### Adjusting biaxial strain in the (0001) plane to obtain a given band gap for Te (P3_121)

Calculations with r2SCAN, run in GPAW, are used to locate the biaxial strain in the (0001) plane at which the band gap of Te (P3_121) comes to 0.61 eV, with a tolerance of 0.01 eV. Calculations are available at -1, 0, +1 and +2 % and at no other settings.

The search opens with a run at 0 %, which gives 0.52 eV.

With only one value, and that one below the target, the direction of the next step is not yet known. A run at +2 % is therefore added, giving 0.66 eV.

A straight line through the last two runs reaches the target at about +1.3 %. The nearest available setting is +1 %, which gives 0.61 eV.

With this result inside the tolerance, the search stops here, having taken three runs.